**Finding the biaxial strain in the (110) plane that gives KLaZrSnO6 (I-4) a target band gap**

For KLaZrSnO6 (I-4), the biaxial strain in the (110) plane is varied until the band gap comes to 4.1 eV within 0.1 eV. Runs use VASP with r2SCAN+rVV10. All calculations use structures relaxed earlier with r2SCAN. Only the settings -2, -1, 0, +1 and +2 % are available for runs.

A first run at 0 % yields 4.4 eV. To find the direction from a result that is too high, a second run is made at +1 %, giving 4.3 eV. A straight line through the last two runs reaches the target at about +3.0 %. The nearest available setting, +2 %, gives 4.1 eV. The tolerance is met, which completes the search after three runs.

The following table gives every run in order of execution.

```
strain (%)	band gap (eV)
0	4.4
1	4.3
2	4.1
```